# A screen of crystals of space group C2/m for a chosen transverse speed of sound

Using UPET 0.3.1 with PET-OMat-S, we go through 11 crystals of space group C2/m, one at a time, to find a transverse speed of sound of 2.34 km/s within 0.04 km/s.

The table below lists the mean nearest-neighbour distance for every candidate, taken from earlier calculations.

```
candidate	mean nearest-neighbour distance (Å)
Ti5SnN6	2.151
NaLiS2	2.397
LiZr2S4	2.580
FeNi4	2.478
FeCo3	2.478
Ge5TeSe4	2.800
AlGaSe3	2.466
Fe3NiPt2	2.622
Si5Pb	2.406
Pt6Si3Ge	2.499
VNi4Mo	2.518
```

We let earlier results for crystals of space group C2/m guide the choice. In those, the ones with a larger mean nearest-neighbour distance mostly have a lower transverse speed of sound. First up is LiZr2S4. Its transverse speed of sound is 2.73 km/s. That is too high, so the next candidate should have a larger mean nearest-neighbour distance: Fe3NiPt2, with 2.622 Å. It gives 2.40 km/s. We need to come down, so we try a larger mean nearest-neighbour distance: Ge5TeSe4 at 2.800 Å, which gives 2.36 km/s. That meets the target of 2.34 km/s, and this crystal is the one we were after.